At which biaxial strain in the (001) plane does the mean nearest-neighbour distance of MgO2 (Pa-3) reach 1.6808 Å, within 0.0006 Å? We answer this with r2SCAN calculations in the unnamed code. Calculations can be done at -1.5, -1, -0.5 and 0 % only, which sets the resolution of the answer.

A first run at 0 % yields 1.6846 Å.

Setting -1 % is tried next and gives 1.6766 Å. The choice follows from the last result being too high, since stretching a crystal usually moves its atoms apart.

Drawing a straight line through the last two points gives about -0.48 %. The nearest setting we can use, -0.5 %, yields 1.6806 Å.

The result is close enough to 1.6808 Å, and no further runs are needed.

The table below lists all runs described above, in the order in which they were made.

| strain (%) | mean nearest-neighbour distance (Å) |
|---|---|
| 0 | 1.6846 |
| -1 | 1.6766 |
| -0.5 | 1.6806 |